Search over biaxial strain in the (001) plane for a target density in KMnF3 (cubic perovskite)

This search looks for the biaxial strain in the (001) plane that brings the density of KMnF3 (cubic perovskite) to 3.336 g/cm³ within 0.009 g/cm³. All runs use PBEsol in GPAW. Runs are possible at -2, -1, 0, +1 and +2 % only, so the answer has to be one of these settings.

At 0 %, the first run yields 3.428 g/cm³. It is known that stretching a crystal usually lowers its density. With the current value too high, this points to +2 %, and the result there is 3.340 g/cm³. Here the target of 3.336 g/cm³ is met within the tolerance, after two runs in total.